**Screening crystals that contain hafnium by density**

The target is a density of 7.016 g/cm³ with a tolerance of 0.100 g/cm³, among 8 crystals that contain hafnium. Calculations use PBEsol in GPAW, one candidate at a time. The mean atomic mass of each candidate is known in advance and given below.

```
candidate	structure	mean atomic mass (u)
ZrHf2GeO8	Amm2	54
HfTi2PbO6	P4/mmm	58
HfTaWC3	Imm2	97
ZrHf2C2N	P-3m1	81
Hf2Si2TeS	P4mm	95
Ba3HfTi2O9	P-3m1	55
ZrHfO4	Pmmn	56
SrHf2PbO6	P4/mmm	75
```

The choice follows a trend from earlier results for crystals that contain hafnium: where the mean atomic mass is higher, the density is mostly higher as well.

1. We begin with ZrHf2C2N. Its density comes out as 11.046 g/cm³.
2. The last result is above the target, so Ba3HfTi2O9 follows, whose mean atomic mass of 55 u is lower. It yields 6.960 g/cm³.

This is the crystal the search was looking for. It took two runs.